I look for an ionisation energy of 5.0 eV, within 0.1 eV, among 9 films that contain germanium. Each candidate is calculated separately with PBEsol in VASP 6.6.1.

Known band gaps of the candidates, from earlier calculations:

<table>
<tr><th>candidate</th><th>crystal structure</th><th>film</th><th>band gap (eV)</th></tr>
<tr><td>Si3Ge(100)</td><td>Pmn2_1</td><td>11.6 Å, H-capped</td><td>0.8</td></tr>
<tr><td>GePbSeS(110)</td><td>Pmn2_1</td><td>7.6 Å</td><td>0.6</td></tr>
<tr><td>Hg5Si2Ge3S5(11-20)</td><td>–</td><td>9 Å, Si at the surface</td><td>0.5</td></tr>
<tr><td>SiGe5C6(10-10)</td><td>P31m</td><td>9.5 Å</td><td>0.4</td></tr>
<tr><td>SiGe2(11-20)</td><td>P3m1</td><td>5.9 Å, H-capped</td><td>1.4</td></tr>
<tr><td>Al2SiGeO7(010)</td><td>Cm</td><td>11.8 Å</td><td>2.9</td></tr>
<tr><td>ZnGeO3(11-20)</td><td>R-3</td><td>7.5 Å</td><td>2.0</td></tr>
<tr><td>Ge2SeS(010)</td><td>Cm</td><td>3.8 Å</td><td>1.0</td></tr>
<tr><td>GeSn4Te2S3(010)</td><td>R3m</td><td>8.3 Å</td><td>0.8</td></tr>
</table>

My choice follows earlier results for films that contain germanium, in which the ionisation energy is mostly higher where the band gap is larger. SiGe5C6(10-10) comes first. It gives 4.6 eV. Too low a result was obtained, and the next candidate, Si3Ge(100), was picked for its larger band gap of 0.8 eV. Its result is 4.5 eV. Against expectation, Si3Ge(100) ends up further from the target. Other things besides the band gap matter. I carry on. As the value is below the target, Ge2SeS(010) is chosen next for its larger band gap of 1.0 eV. It yields 5.0 eV. So this is the one, and I stop here.